Which of 11 crystals of space group P4/mmm that contain ruthenium has an elastic constant C12 of 170.5 GPa, to within 4.0 GPa? The elastic constant C12 is calculated for one candidate at a time, with SevenNet-0 in SevenNet. Earlier calculations have already provided the formation energy for all the candidates, which are listed here.

```
candidate    formation energy (eV/atom)
Ba2RuSnO6                       −1.9876
Al4Ni3Ru                        −0.7109
Fe2PtRu                         −0.0105
Al2RhRu                         −0.9302
Ni2Ru3                           0.1313
TaAlRu2                         −0.6378
Ti2Ta2NbRu5                     −0.5113
Al2CuIrRu2                      −0.3716
BaSrTiRuO6                      −2.4703
Al2CuPtRu2                      −0.4593
NiPt2Ru                          0.0529
```

For crystals of space group P4/mmm that contain ruthenium, previous calculations suggest that the formation energy and the elastic constant C12 tend to rise together. We choose the next candidate on that basis.

1. We start with Ti2Ta2NbRu5. Its elastic constant C12 is calculated to be 207.0 GPa.
2. To bring the value down, we pick a crystal with a lower formation energy: Al4Ni3Ru, at −0.7109 eV/atom. This gives 169.1 GPa.

This crystal meets the requirement, so no further candidates need to be checked.